We searched 11 crystals of four elements for an effective electron mass of 0.529 mₑ within 0.050 mₑ, running r2SCAN in GPAW on one candidate at a time. The table below lists the minimum direct gap of each candidate from earlier calculations.

```
candidate           minimum direct gap (eV)
KAlSiO4 (P6_3)                        5.336
Li3NbTe3Se (R3m)                      2.174
LaAl2BiO6 (P-3m1)                     2.971
ZrSi2GeO8 (P3)                        5.351
TaNbAl2O8 (Cm)                        4.338
AlGaIn2As4 (Cm)                       0.715
AlIn3AsP3 (P3m1)                      1.071
HfSi2PbO8 (Imm2)                      2.052
ZrSi2GeO8 (Imm2)                      3.443
AlIn2As2P (I-4m2)                     1.113
K2SnPbCl6 (P4/mmm)                    1.443
```

In earlier results for crystals of four elements, the effective electron mass was mostly larger when the minimum direct gap was larger. The candidates were chosen with this in mind.

The effective electron mass of TaNbAl2O8, the first candidate, was 1.521 mₑ. Since the result was too high, we chose AlIn3AsP3, with a smaller minimum direct gap of 1.071 eV. It gave 0.100 mₑ. The linear estimate pointed to a minimum direct gap of about 2.057 eV. Among the remaining candidates, HfSi2PbO8 was nearest with 2.052 eV, and it gave 0.314 mₑ. A straight line through the last two results put the target at a minimum direct gap of about 3.038 eV. Of those left, LaAl2BiO6 came nearest, at 2.971 eV, and gave 0.487 mₑ. With this result the crystal was identified, and the search was complete.